The question is at which pressure the density of Fe4Co3Rh (P4/mmm) reaches 9.16 g/cm³, within 0.02 g/cm³. Calculations with PBEsol in the unnamed plane-wave code answer it. Calculations are available only at 0, 3, 6 and 9 GPa.

The search starts at 0 GPa. The result is 9.05 g/cm³.

The last value was too low. It is known that pressure raises the density. We therefore try 6 GPa. With this setting the result is 9.29 g/cm³.

By a linear estimate, the target lies at about 2.8 GPa. We take the nearest available setting, 3 GPa. The result is 9.17 g/cm³.

The result lies within the tolerance. The search took three runs in total.